Searching crystals of space group P3m1 for a given minimum optical phonon frequency

The question was which of 15 crystals of space group P3m1 has a minimum optical phonon frequency of 70.9 cm⁻¹, within 4.0 cm⁻¹. I calculated the minimum optical phonon frequency one candidate at a time with PBE in Quantum ESPRESSO. I have listed the mean nearest-neighbour distance for every candidate below, as known from earlier calculations.

\begin{tabular}{lr}
\hline
candidate & mean nearest-neighbour distance (Å) \\
\hline
YAlO3 & 1.96 \\
Ga3SbP2 & 2.43 \\
ZnSiN2 & 1.79 \\
GaInAs2 & 2.54 \\
HgZnTe2 & 2.74 \\
Al3SbP2 & 2.43 \\
ZnBeSe2 & 2.31 \\
In3SbAsP & 2.66 \\
GaInAsP & 2.46 \\
Cd4SeS3 & 2.59 \\
ZnCdSeS & 2.44 \\
HgPbS2 & 2.66 \\
In3SbP2 & 2.62 \\
Zn4TeSe2S & 2.46 \\
LiYSO & 2.19 \\
\hline
\end{tabular}

For crystals of space group P3m1, previous results suggest that the mean nearest-neighbour distance and the minimum optical phonon frequency mostly move in opposite directions. Candidates with a larger mean nearest-neighbour distance should therefore have a lower minimum optical phonon frequency, and I chose on that basis.

1. Cd4SeS3 came first and gave 30.7 cm⁻¹.
2. The value was below the target. Going to a smaller mean nearest-neighbour distance meant ZnBeSe2, at 2.31 Å, which gave 73.0 cm⁻¹.

This one fits, and the search ended after two runs.